## Finding the biaxial strain in the (001) plane that gives LaNi2 (cubic Laves) a target volume per atom

At which biaxial strain in the (001) plane does the volume per atom of LaNi2 (cubic Laves) come to 16.31 Å³, within 0.03 Å³? This is determined here with PBE calculations carried out in VASP. The calculations are possible at the settings -4.5, -3, -1.5 and 0 % and at no others.

The first calculation, at 0 %, gives 16.71 Å³. Stretching a crystal usually gives it more volume, as is known from physics. With the current value too high, this fixes the side on which the next setting lies, and −1.5 % was therefore run. Its result was 16.53 Å³.

Drawing a straight line through the last two runs places the target near −3.3 %. The closest setting that can be used is −3 %, and there the result is 16.33 Å³. This result lies close enough to the target, so no further runs are needed.